# Setting the maximum zone-centre phonon frequency without LO shift of BN (zinc blende) by varying the biaxial strain in the (110) plane

The task is to find the biaxial strain in the (110) plane at which BN (zinc blende) has a maximum zone-centre phonon frequency without LO shift of 1118.99 cm⁻¹, to within 6.00 cm⁻¹. Each run uses PBEsol in VASP 6.6.1. Runs can only be done at -3, -2, -1 and 0 %. Nothing in between is available.

The first run, at -1 %, gives 1084.87 cm⁻¹. With the value too low and no trend from one run, the next calculation at 0 % gives 1047.27 cm⁻¹. From a linear estimate through the last two points, the target lies near -1.9 %. The closest available setting, -2 %, yields 1122.15 cm⁻¹. That is close enough to the target of 1118.99 cm⁻¹, so the search stops here after three runs.